Finding the share of Ir replaced by Rh that gives Ir (fcc) a desired Young's modulus

For Ir (fcc), the share of Ir replaced by Rh is sought at which its Young's modulus comes to 464 GPa, within 9 GPa, by means of PET-OMAD-S calculations performed with UPET. Calculations are available only at 0, 25, 50, 75 and 100 %, so the answer can be given only in terms of these settings.

At 50 %, the initial run produces 535 GPa. With the value too high and only one point available, it is unclear which way the setting should move, so a further run is made at 0 %, where the result is 637 GPa.

Drawing a straight line through the two most recent runs places the target at roughly 85 %, so the next run is made at the nearest available setting, 75 %, and gives 482 GPa. Continuing in the same direction, since the last step did not go far enough, the next run at 100 % gives 439 GPa. At this point the search stops without success. The results for 75 % and 100 % enclose the target of 464 GPa, yet these neighbouring settings both miss the tolerance. Of the two, 75 % comes closest with 482 GPa, and a linear estimate between them puts the target at approximately 85 %.